Search among films that contain strontium for a target ionisation energy

Runs with PBEsol in SIESTA are used to find a crystal with an ionisation energy of 2.9 eV, within 0.1 eV. There are 13 films that contain strontium to choose from, and they are calculated one at a time. The crystal structures had been relaxed with PBE before these calculations.

The table shows the band gap for each candidate. These values were obtained in earlier calculations.

```
candidate        crystal structure                     film  band gap (eV)
SrHfO3(100)                 I4/mcm                    5.8 Å            3.8
SrMg2N2(11-20)               P-3m1                    7.3 Å            0.7
SrLaI4(001)                   C2/c                   12.4 Å            0.4
SrPbS2(001)                      –  12 Å, Pb at the surface            1.4
SrS(001)                         –  12 Å, Sr at the surface            2.5
SrCa2MgPb2(100)             Pmn2_1                    5.1 Å            0.3
Sr2HfSnO6(100)                I4/m                    5.8 Å            2.9
Sr2TiSnO6(100)                I4/m                   11.3 Å            2.6
Sr2ZrTiO6(100)                I4/m                   11.4 Å            2.9
Sr2ZnWO6(010)               P2_1/c                    5.7 Å            3.0
SrMgS2(001)                      –  12 Å, Mg at the surface            1.8
SrCaTi2O6(100)               I-42m                    8.2 Å            2.4
Sr4Bi2O(100)                I4/mmm                    5.1 Å            1.1
```

Within films that contain strontium, the ionisation energy is mostly higher where the band gap is larger. This rule from earlier results directs the search. A first calculation for SrLaI4(001) yields an ionisation energy of 2.7 eV. This is below the target. The next crystal is SrMg2N2(11-20), whose band gap of 0.7 eV is larger. It gives 2.9 eV. This value is close enough to the target. No further crystal is checked.